The task: find one of 11 crystals that contain silicon whose mean nearest-neighbour distance is 2.360 Å, within 0.030 Å. We calculate candidates one by one with PBE in VASP. We already know the mean atomic mass for each candidate:

| candidate | mean atomic mass (u) |
|---|---|
| Co2PdRuSi8 (R3m) | 46 |
| NbW3Si6Ge2 (C2/m) | 80 |
| CaIrSi3 (I4mm) | 63 |
| SiGeP8C4 (P-43m) | 28 |
| Ni6Si5Ge (Pmm2) | 47 |
| ZrNb3Si4 (Pm) | 60 |
| SiO2 (Ima2) | 20 |
| PdWSi (Fmm2) | 106 |
| Si5Sn7 (Cm) | 81 |
| TiW2Si2C5 (R3m) | 53 |
| Si3GeC4 (Pm-3m) | 26 |

Earlier results for crystals that contain silicon show that those with a higher mean atomic mass mostly have a larger mean nearest-neighbour distance. We use this to guide the choice.

The search begins with SiGeP8C4, at a mean nearest-neighbour distance of 1.729 Å.

We need a higher value, so we move to a higher mean atomic mass. NbW3Si6Ge2 has 80 u and gives 2.651 Å.

A straight line through the last two results puts the target at a mean atomic mass of about 64 u. CaIrSi3 comes nearest among those left, with 63 u. It gives 2.523 Å.

A straight line through the two latest results points to a mean atomic mass near 41 u. The remaining candidate closest to this is Co2PdRuSi8 (46 u). The calculation yields 2.344 Å.

Target met: Co2PdRuSi8 yields 2.344 Å. This takes four runs.